## Screening crystals of space group P4/nmm for a target mean nearest-neighbour distance

Which of 13 crystals of space group P4/nmm has a mean nearest-neighbour distance of 1.7340 Å, within 0.0300 Å? The mean nearest-neighbour distance is calculated for one candidate at a time with PBEsol in ABINIT. Below, each candidate is listed with its mean atomic mass, which is known beforehand.

```
candidate,mean atomic mass (u)
ZrHfC2,73.4
HfAu,187.7
KMgBi,90.8
Li2TiSiO5,18.9
SrCaH4,22.0
NaMgAs,40.7
LaAgPb2,165.3
LiCuS,34.2
LaAl2Ag,75.2
LaAgSb2,122.6
NaFeAs,51.3
KMgAs,46.1
SiSnS,59.6
```

In earlier results for crystals of space group P4/nmm, mean atomic mass and mean nearest-neighbour distance have mostly risen together, a higher mean atomic mass going with a larger mean nearest-neighbour distance. This helps decide which candidate to try.

1. Starting with KMgBi, the mean nearest-neighbour distance comes out at 3.2053 Å.
2. That is too high, so a crystal with a lower mean atomic mass comes next: Li2TiSiO5, whose mean atomic mass is 18.9 u. It gives 1.7408 Å.

That matches the target of 1.7340 Å, and the search stops with this crystal.